This workflow looks for the biaxial strain in the (0001) plane that brings the band gap of TeO3 (R-3c) to 0.93 eV, with a tolerance of 0.01 eV. The calculations use LDA in PySCF. The calculations start from structures that were relaxed earlier with PBEsol. The set of settings for which runs can be carried out is fixed to -4.5, -3, -1.5 and 0 %.

The search starts at −1.5 %, where the result is 1.04 eV. The result lies above the target. With only one run, the direction is not yet known, so the next run is placed at 0 %. It gives 1.06 eV.

The result moved away from the target. The search therefore turns to the other side, at −4.5 %, which gives 0.93 eV. That is close enough to the target of 0.93 eV, and the search stops after three runs.